Using VASP 6.6.1 with r2SCAN, we vary the pressure for GaAs (zinc blende) until its band gap comes to 1.315 eV, within 0.030 eV. Runs are possible only at 0, 2, 4, 6 and 8 GPa, so the answer is limited to these settings.

Starting from 0 GPa, the calculation returns 0.945 eV. Run one was made at the edge of the available settings. Its value was too low, which leaves settings on one side only. Setting 4 GPa comes next and gives 1.335 eV. The result is close enough to 1.315 eV, and no further runs are needed. Between the calculated points, 1.315 eV itself would fall at roughly 3.79 GPa.